Search for the pressure that gives HfCoSi (half-Heusler) a target volume per atom

The question is at which pressure the volume per atom of HfCoSi (half-Heusler) reaches 15.408 Å³, within 0.060 Å³. Calculations with RPBE in GPAW answer it. The set of accessible settings is limited to 0, 3, 6 and 12 GPa.

At 0 GPa, the first run gives 16.575 Å³. The current value is too high. It is known that pressure lowers the volume per atom. The next setting is chosen on that basis. The run uses 3 GPa. It gives 16.253 Å³. The last two results define a straight line. It meets the target near 10.9 GPa. The next run is at 12 GPa, the nearest available setting, and gives 15.439 Å³. The target of 15.408 Å³ is met within the tolerance. The search stops here.